For Cr (bcc), which share of Cr replaced by Ti gives a lattice parameter a of 2.8310 Å, within 0.0020 Å? I find out by running PBEsol calculations in GPAW 26.7.0. Runs are available at 0, 3.12, 6.25 and 12.5 % and at no other setting.

The first calculation is at 12.5 %. It gives 2.8544 Å.

Too high on the first run, at a setting that cannot be pushed further: so the remaining candidates all lie on one side. The next run uses 6.25 % and gives 2.8352 Å.

The direction is right but the step was not large enough. I continue to 0 % and obtain 2.8171 Å.

The target lies between the results at 0 % and 6.25 %, so I try 3.12 %, which lies between them. It gives 2.8262 Å.

Neither 3.12 % nor 6.25 % gives a result within the tolerance, although they are neighbours and 2.8310 Å lies between their results. There is no setting in between to try. The closest is 6.25 %, at 2.8352 Å, and a straight line between the two results suggests about 4.8 %.

Here are all of these runs in one table, in the order I carried them out.

```
share replaced (%)	a (Å)
12.5	2.8544
6.25	2.8352
0	2.8171
3.12	2.8262
```